This brief seeks the biaxial strain in the (0001) plane that brings the effective electron mass of Cs4Au6S5 (P31m) to 0.915 mₑ within 0.010 mₑ, using PBEsol in GPAW. Calculations are restricted to 0, +1.5, +3 and +4.5 %, with no values in between.

At 0 %, the first result is 0.671 mₑ.
Too low at the first, end-of-range setting. That leaves settings on one side only. The next, +3 %, gives 0.817 mₑ.
From the last two runs, a linear estimate places the target at roughly +5.0 %. The run at +4.5 %, the nearest setting, yields 0.910 mₑ.
That meets the target of 0.915 mₑ within the tolerance, and the search stops after three runs.